**Search over biaxial strain in the (0001) plane for the volume per atom of Ti3Ta3Al2C4 (P-3m1)**

Search over biaxial strain in the (0001) plane for Ti3Ta3Al2C4 (P-3m1). Goal: volume per atom = 13.319 Å³ within 0.030 Å³. Runs: PBE, VASP 6.6.1. Runs are available only at -1.2, 0, +1.2 and +2.4 %.

Initial setting 0 %, result 13.100 Å³.

+2.4 % was chosen next because stretching a crystal usually gives it more volume and the value so far is too low. It gives 13.536 Å³.

A line through the last two results gives about +1.2 %. Nearest setting is +1.2 %, result 13.321 Å³.

That meets the tolerance. No further runs needed.